This section determines, by calculation with PBE in VASP 6.6.1, the biaxial strain in the (0001) plane that gives KNbO3 (R3m) a volume per atom of 13.9 Å³ to within 0.1 Å³. At settings other than -1, 0, +1 and +2 %, no runs could be done.

A first run is made at 0 %. It gives 13.4 Å³. It is known that stretching a crystal usually gives it more volume. With the current value too low, the search therefore moves to +1 %, where the result is 13.6 Å³. A linear estimate from the last two results places the target near +2.5 %. The run is made at +2 %, the closest available setting, and yields 13.8 Å³. At +2 % the value is 13.8 Å³, which satisfies the target. In all, three runs were required.

The runs described above are listed below in the order in which they were carried out.

```
strain (%),volume per atom (Å³)
0,13.4
1,13.6
2,13.8
```